To find a crystal among 14 films that contain strontium whose surface energy is 1.02 J/m², within 0.04 J/m², we run SevenNet-0 calculations in SevenNet for one candidate at a time. The table below lists the mean nearest-neighbour distance of each candidate, taken from earlier calculations.

| candidate | crystal structure | film | mean nearest-neighbour distance (Å) |
|---|---|---|---|
| SrCu2O3(100) | Pmmn | 4.0 Å | 1.9813 |
| SrFe2As2(100) | I4/mmm | 7.9 Å | 2.4729 |
| Sr2TiO4(100) | I4/mmm | 7.7 Å | 2.0853 |
| SrAuBi(11-20) | P6_3/mmc | 9.8 Å | 2.9373 |
| Sr2CuO3(100) | Immm | 5.3 Å | 2.1022 |
| SrCa3(111) | Cu3Au type | 12.9 Å | 3.9012 |
| SrCu2As2(100) | I4/mmm | 6.2 Å | 2.5567 |
| SrO(001) | rock salt | 15.6 Å | 2.5382 |
| Sr3SiO(001) | Pnma | 14.1 Å | 2.6565 |
| Sr2MgWO6(100) | I4/m | 8.4 Å | 2.0141 |
| BaSrHf2O6(100) | I-42m | 8.7 Å | 2.1387 |
| SrSi(001) | Cmcm | 12.1 Å | 2.8241 |
| Sr2HfSnO6(100) | I4/m | 11.4 Å | 2.1376 |
| BaSrZr2O6(100) | I-42m | 11.6 Å | 2.1703 |

The choice is guided by a trend seen in earlier results for films that contain strontium: a larger mean nearest-neighbour distance mostly comes with a lower surface energy.

1. A first calculation for BaSrHf2O6(100) yields a surface energy of 1.18 J/m².
2. This is too high, so we turn to a crystal with a larger mean nearest-neighbour distance: SrFe2As2(100), with 2.4729 Å. It gives 0.96 J/m².
3. Being below the target, this points to a smaller mean nearest-neighbour distance, so we try BaSrZr2O6(100) at 2.1703 Å. It yields 1.01 J/m².

That settles the search: this crystal is the one that was looked for.